We search 11 crystals that contain magnesium for a mean nearest-neighbour distance of 2.82 Å, with a tolerance of 0.04 Å, calculating one candidate at a time with vdW-DF3-opt1 in Quantum ESPRESSO. The table below lists the mean atomic mass of each candidate, which is already known.

```
candidate,mean atomic mass (u)
Mg2AsN3 (Cmc2_1),27.6
MgSe (rock salt),51.6
CaMg2AsP (P3m1),38.9
MgZrN2 (P3m1),35.9
Mg3ZnS4 (P-43m),33.3
SrMg2AsP (P3m1),48.4
MgTe (rock salt),76.0
MgScNO (P4/mmm),24.8
BaMg2AsP (P3m1),58.4
Mg2TeSe (P4/mmm),63.8
MgC2 (C2/m),16.1
```

To guide the choice, we rely on earlier results for crystals that contain magnesium: where the mean atomic mass is higher, the mean nearest-neighbour distance is mostly larger as well.

For Mg3ZnS4, the first candidate, the calculated mean nearest-neighbour distance is 2.38 Å. To bring the value up, we pick a crystal with a higher mean atomic mass: SrMg2AsP, at 48.4 u. This gives 2.73 Å. From a straight line through the two most recent results, we need a mean atomic mass of about 52.3 u. MgSe, with 51.6 u, is the closest of the remaining candidates and gives 2.72 Å. The result for MgSe moved away from the target, against the rule of thumb, so the mean atomic mass is not all that matters. The search continues. To bring the value up, we pick a crystal with a higher mean atomic mass: BaMg2AsP, at 58.4 u. This gives 2.77 Å. The last two results, joined by a straight line, point to a mean atomic mass near 65.2 u. We therefore try Mg2TeSe (63.8 u), the nearest remaining candidate, and obtain 2.84 Å. That is within the tolerance, so the search ends here after five runs.